### A worked search: density across crystals of two elements

Here we search among crystals. There are 13 crystals of two elements to choose from. We want a density of 6.25 g/cm³ (within 0.20 g/cm³). Each calculation uses SIESTA with AM05 and covers one candidate. The mean atomic mass needs no new calculation. Here are the known values for all candidates.

```
candidate   structure  mean atomic mass (u)
CuO          P4_2/mmc                    40
TiCu           P4/nmm                    56
AgPd           P4/mmm                   107
FeS2             Pa-3                    40
Sb2O3           P-3m1                    58
GeBi3              Cm                   175
Ni3Si2          P-6m2                    46
Ga3Ag2          P-3m1                    85
CaTe        rock salt                    84
YS          rock salt                    60
TiS           WC type                    40
YH3             Fm-3m                    23
VZn3       Cu3Au type                    62
```

Among crystals of two elements, a higher mean atomic mass mostly goes with a higher density. This guides our choice.

We start with Sb2O3. The result is 6.78 g/cm³.

Too high, so the next pick has a lower mean atomic mass. That is Ni3Si2, at 46 u, and it comes out at 6.64 g/cm³.

Since the value exceeds the target, the next candidate should have a lower mean atomic mass. This is CuO, at 40 u, which yields 6.15 g/cm³.

This crystal is the one we were looking for.